Tuning the lattice parameter a of Hf2VRe3 (P6_3/mmc) through the share of Hf replaced by Zr

Calculations with PBE in Quantum ESPRESSO are used to find the share of Hf replaced by Zr at which the lattice parameter a of Hf2VRe3 (P6_3/mmc) comes to 5.3086 Å, within 0.0010 Å. The available runs cover 0, 25, 50, 75 and 100 % and nothing in between.

We start at 75 % and obtain 5.3055 Å. That is too low, and a single run does not show which way to go, so a second run follows at 25 %. It gives 5.2942 Å. A linear estimate based on the last two runs lands at about 89 %, so the next run uses 100 %, the nearest available setting. It gives 5.3112 Å. No setting reaches the target of 5.3086 Å. It lies between the results for the neighbouring settings 75 % and 100 %, but neither is within the tolerance. The closer of the two is 100 %, with 5.3112 Å, and a straight line between the two results meets the target at about 89 %.